Finding the pressure that gives SiSnC3 (R3m) a target lattice parameter a

The task is to find the pressure at which the lattice parameter a of SiSnC3 (R3m) reaches 3.111 Å, within 0.003 Å. Each run is an LDA calculation in CP2K. Calculations can be performed at 0, 4, 8 and 12 GPa only.

The first run, at 0 GPa, gives 3.175 Å.
It is known that pressure usually shortens the lattice parameters. As the value so far is too high, 4 GPa is the appropriate next setting. It yields 3.153 Å.
The last two runs define a straight line that meets the target at about 11.6 GPa. The nearest possible setting, 12 GPa, yields 3.112 Å.
The target of 3.111 Å is met within the tolerance after three runs.

The table below lists all runs described above, in the order in which they were made.

```
pressure (GPa)	a (Å)
0	3.175
4	3.153
12	3.112
```